Finding the pressure at which TiTaNb5N7 (I4mm) reaches a target volume per atom

Sought: the pressure that brings the volume per atom of TiTaNb5N7 (I4mm) to 10.47 Å³, within 0.01 Å³. Each run uses PW91 in SIESTA. The choice is limited to 0, 2, 4 and 8 GPa, since calculations are possible at these settings and at no others.

A first run at 4 GPa yields 10.60 Å³. It is known that pressure lowers the volume per atom. Because the current value is too high, the next run used 8 GPa and obtained 10.47 Å³. This is within the tolerance. The search is complete after two runs.